**The band gap across crystals that contain arsenic: finding a match to a target**

Which of 9 crystals that contain arsenic has a band gap of 0.96 eV, to within 0.09 eV? We calculate the band gap with PBE0 in VASP, one candidate at a time. Structural relaxation was carried out earlier with PBE and not repeated for these calculations.

We already have the mean atomic mass for all candidates. These values are listed here.

| candidate | mean atomic mass (u) |
|---|---|
| AlB2AsP2 (P3m1) | 30.91 |
| In3As2P (I-4m2) | 87.55 |
| HgAs2O6 (P-31m) | 49.60 |
| In3AsP2 (I-4m2) | 80.22 |
| Al6SbAs2P3 (P3m1) | 43.87 |
| Ga3SbAs2 (P3m1) | 80.13 |
| Al2AsP (P3m1) | 39.96 |
| Ga2SbAs (P-4m2) | 84.03 |
| MnAs2O6 (P-31m) | 33.42 |

Earlier results for crystals that contain arsenic show that those with a higher mean atomic mass mostly have a smaller band gap. This guides the choice of the next candidate.

We calculate MnAs2O6 first and obtain 3.47 eV. To bring the value down, we pick In3As2P, whose mean atomic mass of 87.55 u is higher. This yields 0.94 eV. So this crystal is the answer, matching 0.96 eV closely enough.